The goal here is to find the strain along [0001] under uniaxial stress at which AlGaIn2O6 (P-6m2) has a volume per atom of 11.81 Å³, within 0.01 Å³. We answer this with PBE, using CP2K. Keep in mind that the settings are fixed in advance. Only 0, +0.75, +1.5 and +2.25 % can be used.

We start at +2.25 %. This gives 11.85 Å³. At this point the value is too high. It is known that stretching a crystal usually gives it more volume, so the search moves to +0.75 %. The result there is 11.78 Å³. A linear estimate from the last two runs puts the target near +1.39 %. The nearest setting we can use is +1.5 %. It gives 11.81 Å³. With this result close enough to 11.81 Å³, the search ends after three runs.